At which biaxial strain in the (001) plane does the density of KGdCr2O6 (P4/mmm) reach 6.17 g/cm³, to within 0.01 g/cm³? Calculations with PBE in VASP can answer that. Here the choice is restricted: a run can be set up at -4.5, -3, -1.5 and 0 %, but nowhere else.

The first run, at −1.5 %, gives 6.01 g/cm³. The result so far is too low, and physics points the way: stretching a crystal usually lowers its density. Moving accordingly to −4.5 % gives 6.17 g/cm³. Close enough: the search is complete.